Finding the biaxial strain in the (10-10) plane at which CuH (wurtzite) has a desired in-plane stress

Using VASP with PBEsol, we searched for the biaxial strain in the (10-10) plane that brought the in-plane stress of CuH (wurtzite) to 1.51 GPa, within a tolerance of 0.30 GPa. Only the settings -2, -1, +1 and +2 % were available for the calculations.

The search began at +2 %, which gave 2.85 GPa. Because more stretching needs more tensile stress and the last result was too high, the search proceeded to -1 %. This run gave -1.48 GPa. A linear estimate based on the last two runs gave about +1.1 %, and the next calculation was made at the nearest setting, +1 %. It gave 1.44 GPa. The result was accordingly accepted as matching the target of 1.51 GPa, and the search was stopped.

Each run reported above appears in the table below, listed in the order in which it was made.

| strain (%) | in-plane stress (GPa) |
|---|---|
| 2 | 2.85 |
| -1 | -1.48 |
| 1 | 1.44 |